I went looking among 8 single layers for one with an electron affinity of 3.04 eV (tolerance 0.07 eV), running the unnamed code with r2SCAN+D3(BJ)-ATM on one candidate after another. Earlier calculations give the band gap for each candidate, as follows:

```
candidate  band gap (eV)
AlHS2                2.4
AlHSO                4.1
LuYCl6               5.6
HfTeSe               0.2
CdMoTeO6             3.6
WSeS                 1.8
MoS2                 1.7
ZrHfSn2S8            1.7
```

From what we already know about single layers, a smaller electron affinity usually comes with a larger band gap. That guided the next pick. The first candidate was WSeS. Its electron affinity is 3.75 eV. That was too high. I tried AlHS2 next, with a band gap of 2.4 eV, which is larger, and found 3.22 eV. The result exceeded the target, and a candidate with a larger band gap was chosen, CdMoTeO6 at 3.6 eV. This gave 4.68 eV. With CdMoTeO6 I ended up further from the target, which the rule of thumb didn't predict. Other factors besides band gap must matter. I kept going. Being above the target, this result points to a larger band gap. LuYCl6, with 5.6 eV, was therefore calculated next and gives 3.05 eV. So this one fits, and I did not need to look further.